**Searching crystals of three elements for a wanted mean nearest-neighbour distance**

The task is to find which of 13 crystals of three elements has a mean nearest-neighbour distance of 1.9631 Å, within 0.0400 Å. For this, the mean nearest-neighbour distance of one candidate after another is calculated with r2SCAN, using VASP.

The following table lists the mean atomic mass of each candidate, which is already known.

```
candidate,structure,mean atomic mass (u)
Ge3SnSe4,Pmmm,82
Ga3As2P,I-4m2,65
Zr3SiO8,Amm2,36
Hg6Se5S,Cm,136
LaGa3Cu,I4mm,82
Ta3Nb3C4,P3m1,87
Au4PbBi,F-43m,201
HfWO4,Cmmm,71
GaAlN2,Cm,31
HfSnO4,Cc,60
ZnBe2H6,C222,10
AlInO3,R-3c,38
Ag5AuSn2,Pmm2,122
```

The choice of candidates can be guided by earlier results for crystals of three elements. In those, the mean nearest-neighbour distance was mostly larger when the mean atomic mass was higher.

1. To begin with, the mean nearest-neighbour distance of Ge3SnSe4 is calculated. It is 2.8258 Å.
2. The result lies above the target. For this reason ZnBe2H6 is taken next, as its mean atomic mass is lower (10 u). A value of 1.4431 Å is obtained.
3. The result lies below the target. For this reason Ga3As2P is taken next, as its mean atomic mass is higher (65 u). A value of 2.4131 Å is obtained.
4. If a straight line is drawn through the last two results, the target is expected at a mean atomic mass of about 39 u. The closest candidate left is AlInO3 (38 u), for which 1.9410 Å is obtained.

This result lies within the tolerance, and the search among the crystals is stopped here after four runs.